Matching a target mean nearest-neighbour distance within a set of crystals that contain sulfur

The task is to pick, from 12 crystals that contain sulfur, a crystal whose mean nearest-neighbour distance is 2.81 Å, within 0.02 Å. The mean nearest-neighbour distance is computed with PET-OMat-S in UPET 0.3.1, one candidate after another. For each candidate, the known mean atomic mass is given in the following table.

```
candidate,structure,mean atomic mass (u)
Mg3Zn2Cd5Se4S6,P1,63.70
Cd3Te2S,Cm,104.08
Zr2HfS6,Immm,61.48
CdHgS2,Pmn2_1,94.28
Mg3Zn2CdS6,P3m1,42.37
NaLiZnS2,I-4m2,31.89
Al2GaInSe2S4,Pm,52.47
Mg5TeSe2S2,I-4m2,47.12
Zn6Se5S,P31m,68.27
Sn7Te3Se3S,Cm,105.91
InSbTeS2,Imm2,85.66
Zn4CdS5,P3m1,53.42
```

Among crystals that contain sulfur, the earlier results show a trend: a higher mean atomic mass mostly comes with a larger mean nearest-neighbour distance. This tells us where to look.

For the first calculation I took Al2GaInSe2S4. The result is 2.35 Å. The value is below the target. A crystal with a higher mean atomic mass is needed, so I took Sn7Te3Se3S (mean atomic mass of 105.91 u), and it gives 2.90 Å. A straight line through the last two results puts the target at a mean atomic mass of about 97.17 u. Of the remaining candidates, CdHgS2 is closest, at 94.28 u, and it gives 2.58 Å. From a straight line through the two most recent results, the target should sit at a mean atomic mass of about 102.64 u. The best match left is Cd3Te2S at 104.08 u, giving 2.69 Å. After four runs, the search ends without a match. Going by the results so far and the rule that guided the search, the crystal we want should have a mean atomic mass between 104.08 u and 105.91 u, but none of the candidates left untried falls in that range. The closest result was that of Sn7Te3Se3S, at 2.90 Å.